**Screening films that contain arsenic for a target electron affinity**

The aim is to find, among 12 films that contain arsenic, one with an electron affinity of 4.0 eV, to within 0.1 eV. The electron affinity is calculated with LDA in SIESTA, one candidate at a time.

The band gap of each candidate, from earlier calculations, is listed below.

| candidate | crystal structure | film | band gap (eV) |
|---|---|---|---|
| BaZnAsF(100) | P4/nmm | 8.4 Å | 1.117 |
| AlGa2As3(11-20) | – | 8 Å, As at the surface | 1.090 |
| CaBe2As2(11-20) | P-3m1 | 7.6 Å | 1.388 |
| Al2Ga2In2As3P3(100) | – | 8 Å, P at the surface | 1.073 |
| Hg2AsI(11-20) | R3m | 4.4 Å | 2.339 |
| GaAlAs2(010) | Cm | 11.9 Å | 1.359 |
| In3As2N(11-20) | P3m1 | 8.0 Å | 0.547 |
| AlGaAsN(11-20) | P3m1 | 3.5 Å | 2.134 |
| Ga3AsP2(010) | Imm2 | 17.5 Å | 0.815 |
| Al2Ga2In2Sb3As3(100) | – | 8 Å, Sb at the surface | 0.424 |
| GaAs(110) | zinc blende | 10.0 Å | 0.753 |
| BeGeAs2(11-20) | R3m | 3.8 Å | 0.883 |

Among films that contain arsenic, a larger band gap has mostly gone with a smaller electron affinity in earlier results. The choice follows this.

1. Candidate one is Hg2AsI(11-20): 3.5 eV.
2. The last result is too low, so a crystal with a smaller band gap comes next: AlGaAsN(11-20), at 2.134 eV. It gives 3.3 eV.
3. Contrary to the rule of thumb, the result for AlGaAsN(11-20) moves away from the target, so the band gap is only a rough guide. The search continues. As the value is below the target, CaBe2As2(11-20) is chosen next for its smaller band gap of 1.388 eV. It yields 2.8 eV.
4. The rule of thumb fails for CaBe2As2(11-20), whose result lies further from the target. The band gap is not the only factor. The search goes on. As the value is below the target, Al2Ga2In2Sb3As3(100) is chosen next for its smaller band gap of 0.424 eV. It yields 4.0 eV.

This crystal is the one sought, and the search ends.